We seek the biaxial strain in the (001) plane at which the band gap of TaNbV2O10 (Amm2) reaches 1.63 eV within 0.01 eV, using calculations with LDA+U in VASP. All crystal structures were relaxed beforehand with PBE. Computations were restricted to 0, +1, +2 and +3 %.

The calculation at 0 % comes first and gives 1.59 eV. The value from the first run, made at an extreme setting, is below the target. The search therefore moves to the settings on one side, starting with +1 %, which gives 1.63 eV. This lies within tolerance, so the search stops after two runs.